Among 11 crystals that contain yttrium, one is sought whose elastic constant C11 equals 55.6 GPa to within 10.0 GPa. Candidates are calculated in turn with PET-OMAD-S, using UPET 0.3.1. Previous calculations have established the formation energy of all candidates. The values are collected in the table that follows.

| candidate | structure | formation energy (eV/atom) |
|---|---|---|
| Y2ZnSe4 | spinel | -1.503 |
| YGaPb | half-Heusler | -0.260 |
| YPtP | half-Heusler | -1.078 |
| YZnAu | I4mm | -0.562 |
| YSc2N3 | I4/mmm | -1.965 |
| YSc2In2N5 | R-3m | -1.119 |
| YSc4In2N7 | R3m | -1.387 |
| Y2ScGaN4 | R-3m | -1.439 |
| YSc2InN4 | R-3m | -1.438 |
| YAlN2 | R3m | -1.267 |
| YSi2 | P6/mmm | -0.621 |

Within crystals that contain yttrium, earlier calculations show that a lower elastic constant C11 mostly accompanies a higher formation energy. Candidates are chosen with this in mind. YSc4In2N7 is calculated first and gives 363.2 GPa. The value lies above the target. The search therefore turns to YGaPb, whose formation energy of -0.260 eV/atom is higher, and obtains 53.5 GPa. This crystal is the one sought, and the search concludes after two runs.